### Tuning the volume per atom of Ni2PdPtSiGe3 (Pm) by strain along [001] under uniaxial stress

At which strain along [001] under uniaxial stress does Ni2PdPtSiGe3 (Pm) have a volume per atom of 15.169 Å³, within 0.006 Å³? We answer this question with optB88-vdW calculations in CP2K 2026.2. Our runs are limited to the settings -2.4, -1.6, -0.8 and 0 %.

The search starts at 0 %, where the result is 15.250 Å³. The current value is too high, and stretching a crystal usually gives it more volume. The next setting is therefore -1.6 %. It returns 15.169 Å³. This meets the target of 15.169 Å³ within the tolerance, and the search finishes after two runs.